Search for a given effective hole mass among crystals of space group R3m

Which of 8 crystals of space group R3m has an effective hole mass of 0.14 mₑ, within a tolerance of 0.03 mₑ? To answer this, the effective hole mass is computed for each candidate in turn with LDA in GPAW. The minimum direct gaps of the candidates are known from previous calculations and are given below.

| candidate | minimum direct gap (eV) |
|---|---|
| Hf2AgIrSn2 | 1.2 |
| HfSnO3 | 2.7 |
| MoSeS | 1.7 |
| GaBAsP | 1.2 |
| BiSbTe2S | 0.4 |
| AlCdPS | 1.8 |
| MgCdSeS | 1.6 |
| GaInP2 | 0.7 |

In crystals of space group R3m, a larger minimum direct gap has usually been associated with a larger effective hole mass. This observation, limited to crystals of space group R3m, guides the order in which candidates are examined.

Starting with AlCdPS, the calculated effective hole mass amounts to 0.33 mₑ.

The value lies above the target. The next candidate is therefore Hf2AgIrSn2, with a smaller minimum direct gap of 1.2 eV, and its calculation yields 0.42 mₑ.

The result for Hf2AgIrSn2 moved away from the target, contrary to the rule of thumb, which shows that the minimum direct gap does not determine the outcome alone. The search continues nonetheless. As the result is too high, BiSbTe2S is chosen next, its minimum direct gap of 0.4 eV being smaller. It produces 0.12 mₑ.

The value lies within the tolerance of the target, and the crystal sought has been identified after three runs.